We look for a crystal with a band gap of 1.94 eV, within 0.10 eV, among 11 crystals that contain magnesium. Candidates are calculated one at a time with HSE06@PBE, using GPAW. The crystal structures had been relaxed with r2SCAN+rVV10 before these calculations were run. The following table gives the mean atomic mass of every candidate. These values are known beforehand.

| candidate | mean atomic mass (u) |
|---|---|
| MgH2O2 (P-3m1) | 12 |
| MgPbS2 (P3m1) | 74 |
| MgSnP2S6 (C2) | 40 |
| MgSnO2 (P4mm) | 44 |
| MgSn5O6 (P4mm) | 59 |
| MgPbSe2 (Cm) | 97 |
| MgZnSn2O4 (P4mm) | 49 |
| MgSnS2 (P4/nmm) | 52 |
| MgI2 (CdI2 type) | 93 |
| MgZrGe2O5 (P3m1) | 38 |
| MgSn5S6 (P4mm) | 68 |

For crystals that contain magnesium, earlier results indicate that the band gap is mostly smaller where the mean atomic mass is higher. The choice of candidates follows this trend.

The search begins with MgSn5S6. Its band gap is 0.57 eV.

The result is below the target. We therefore move to a crystal with a lower mean atomic mass, namely MgSnS2 (52 u), which gives 0.99 eV.

A linear estimate puts the target at a mean atomic mass of about 16 u. Of the remaining crystals, MgH2O2 comes closest with 12 u, and its calculation gives 6.40 eV.

From the last two results, a straight line reaches the target at a mean atomic mass of roughly 45 u. The remaining candidate closest to this is MgSnO2, at 44 u, and it gives 2.32 eV.

A straight line through the last two results puts the target at a mean atomic mass of about 47 u. Of the candidates left, MgZnSn2O4 comes nearest, at 49 u, and it gives 1.93 eV.

This is the crystal the search was looking for.